The question was at which biaxial strain in its plane the mean nearest-neighbour distance of WMoTe4 (single layer) comes to 2.7164 Å, within 0.0010 Å. I answered it by calculations with PBEsol in VASP. Only the settings -2, -1, 0, +1 and +2 % can be run, and no values in between.

The starting point was +1 %, where the result was 2.7140 Å.

It is known that stretching a crystal usually moves its atoms apart. As the value was too low, the next run used +2 %, and the result was 2.7206 Å.

I was not able to find a setting that reaches the target. The results for +1 % and +2 %, which are adjacent among the available settings, bracket 2.7164 Å without either being within the tolerance. The closest result is that of +1 %, 2.7140 Å. On a straight line between the two, the target would be reached at about +1.4 %.